Using r2SCAN in VASP 6.6.1, the share of Ta replaced by V is varied until the volume per atom of TaB (Cmcm) lies within 0.1 Å³ of 11.0 Å³. Runs are possible at 0, 25, 50, 75 and 100 % only, so the answer has to be one of these settings.

Starting at 0 %, the calculation gives 11.3 Å³. Starting at the edge of the range produced a result that was too high. The search therefore continues on the one remaining side with 25 %, for which the calculation gives 10.8 Å³. Between 0 % and 25 %, two neighbouring settings, the result passes through 11.0 Å³, but neither one lies within the tolerance. The nearest result is 10.8 Å³ for 25 %. A straight line between them would reach the target at roughly 15 %.